**Search among crystals of space group P4/mmm for a target density**

A density of 10.715 g/cm³, within 0.500 g/cm³, is looked for among 13 crystals of space group P4/mmm. Candidates are calculated singly with EAM in LAMMPS. Already available for all candidates is the mean atomic mass, as listed below.

```
candidate	mean atomic mass (u)
Fe2CoPd5	88
FeCo6Pt7	127
CoNi6Pt	76
TaAl5CuW	70
CoAg	83
TiAl	37
Al5Ag3	57
CoNiPd2	83
Al3Pt	69
MgTi	36
Co2PdPt	105
TiTaAl5Co	53
AuPd	152
```

For crystals of space group P4/mmm, earlier results indicate that the density is mostly higher when the mean atomic mass is higher. This trend was applied when selecting candidates. For TaAl5CuW, the first candidate, a density of 7.272 g/cm³ is calculated. The result is below the target. Co2PdPt, whose mean atomic mass is higher (105 u), is calculated next, and 13.397 g/cm³ is obtained. Fitting a straight line to the last two results gives a mean atomic mass of about 90 u. So Fe2CoPd5 is next, at 88 u. Its result is 10.681 g/cm³. This crystal is therefore the one that was sought, and the search ends after three runs.